The task: find the biaxial strain in the (100) plane that gives Sc2AlInN4 (I-4m2) a maximum zone-centre phonon frequency without LO shift of 627.56 cm⁻¹, within 2.00 cm⁻¹. We use PBEsol in VASP. The available runs use -0.8, 0, +0.8 and +1.6 %, and nothing lies in between.

We start at 0 % and obtain 606.33 cm⁻¹.

The result lies below the target, and one run leaves the direction open. We therefore calculate at -0.8 % and find 627.57 cm⁻¹.

This lies within the tolerance, so the search stops after two runs.